**Which biaxial strain in the (010) plane gives the minimum direct gap we want for MnSiN2 (Pna2_1)**

The question for this entry: at which biaxial strain in the (010) plane does the minimum direct gap of MnSiN2 (Pna2_1) reach 2.636 eV, within 0.007 eV? We answer it with r2SCAN calculations in GPAW 26.7.0. Calculations can be done at -1, -0.5, 0, +0.5 and +1 %, and at no other setting.

The first run, at 0 %, gives 2.678 eV. That is too high, and a single run does not tell us which way to go, so we make a second run at +1 %. It gives 2.748 eV.

From the last two runs, a straight line predicts the target at roughly -0.60 %. The nearest setting on offer is -0.5 %. It yields 2.639 eV. That is within the tolerance, so the search ends here.